## On the choice of biaxial strain in the (0001) plane that gives BiTe (R-3m) a desired mean nearest-neighbour distance

For BiTe (R-3m), the aim is to find the biaxial strain in the (0001) plane at which the mean nearest-neighbour distance comes to 3.219 Å within 0.001 Å. Calculations with PBEsol, carried out in VASP, settle the matter. The calculations, however, can be carried out only at the settings 0, +0.75, +1.5 and +2.25 %, and the answer must therefore be sought among these values.

We begin at 0 %, where the calculation gives 3.198 Å. It is known that stretching a crystal usually moves its atoms apart. With the current value too low, this fixes the side on which the search must continue, and the run with +0.75 % returned 3.204 Å.

A linear estimate from the last two results places the target at about +2.62 %, so the next run is made at +2.25 %, the closest setting available, and gives 3.219 Å. That meets the target. The setting sought is +2.25 %, with a result of 3.219 Å, found in three runs.